I want the biaxial strain in the (100) plane at which LiZr2S4 (C2/m) has a volume per atom of 19.88 Å³, to within 0.05 Å³. To find it, I run PET-OMat-S calculations in UPET. I can only carry out calculations at -3.6, -2.4, -1.2 and 0 % and at no other setting.

My first calculation is at 0 %, and the result is 20.61 Å³. So far the value is too high. From physics, stretching a crystal usually gives it more volume. I therefore continue with -1.2 %, and the result is 20.22 Å³.

A linear estimate from the last two runs puts the target at about -2.2 %. I use the nearest setting, -2.4 %, and obtain 19.86 Å³. That is close enough to the target of 19.88 Å³, and I stop.